At which biaxial strain in the (100) plane does the density of Ga4SnO8 (C2/m) reach 5.38 g/cm³, within 0.01 g/cm³? We answer this with MACE-MPA-0 calculations in MACE. Runs are restricted to 0, +1.5, +3 and +4.5 %, and no other settings can be requested.

We start at 0 % and obtain 5.58 g/cm³. The value so far is too high. Since stretching a crystal usually lowers its density, the next setting is +3 %, which gives 5.44 g/cm³. A straight line through the two latest runs hits the target near +4.3 %, so the next run is at +4.5 %. It gives 5.38 g/cm³. This matches the target of 5.38 g/cm³ within tolerance. The search stops after three runs.

Below is the full list of runs described above, in chronological order.

| strain (%) | density (g/cm³) |
|---|---|
| 0 | 5.58 |
| 3 | 5.44 |
| 4.5 | 5.38 |